Searching films with (100) faces for a target net spin moment per atom

Which of 17 films with (100) faces had a net spin moment per atom of 0.8 μB, within 0.1 μB? To find out, we calculated the net spin moment per atom of one candidate at a time, using PBEsol in Quantum ESPRESSO 7.5. The following table shows the density of states near the Fermi level for each candidate, taken from earlier calculations.

```
candidate       crystal structure                    film  DOS within 0.2 eV of the Fermi level (states/eV per atom)
GaFe2N(100)                  P2_1                   8.1 Å                                                      0.675
Fe2CoNi(100)                I-4m2                   3.5 Å                                                      1.105
MnFe6(100)                   C2/m                   8.7 Å                                                      1.138
Mn3FeAs2(100)                   –  7 Å, Fe at the surface                                                      0.833
CoNiPt(100)                P4/nmm                   3.9 Å                                                      1.409
CoPd(100)                    Pmmn                   6.6 Å                                                      1.085
MnCu2Sn(100)                 Ama2                   8.5 Å                                                      0.728
CoNiCu(100)                  C2/m                  18.3 Å                                                      1.035
Co3Ag(100)                   Pmmn                   6.2 Å                                                      0.987
Fe2Ni3(100)                     –  7 Å, Fe at the surface                                                      1.035
RbMnTe2(100)                I-4m2                   8.6 Å                                                      0.358
LaCoAgGe2(100)              I-4m2                   6.3 Å                                                      0.781
Mn2CoNiP2(100)             Pmn2_1                   5.1 Å                                                      0.706
MnFeNi2(100)                I-4m2                   3.5 Å                                                      1.191
CaCo2P2(100)               I4/mmm                   3.8 Å                                                      0.899
CaMnSn(100)                P4/nmm                   6.7 Å                                                      0.802
TiVO4(100)                  I-4m2                   3.7 Å                                                      0.552
```

Our choice was guided by earlier results for films with (100) faces. In those, a higher density of states near the Fermi level had mostly come with a larger net spin moment per atom.

We began with CaMnSn(100) and obtained a net spin moment per atom of 1.2 μB.

We were above the target. Following the rule of thumb, we tried GaFe2N(100), whose density of states near the Fermi level of 0.675 states/eV per atom is lower. The result was 0.6 μB.

We were below the target. Following the rule of thumb, we tried MnCu2Sn(100), whose density of states near the Fermi level of 0.728 states/eV per atom is higher. The result was 0.8 μB.

This crystal met the target of 0.8 μB within the tolerance, so we stopped.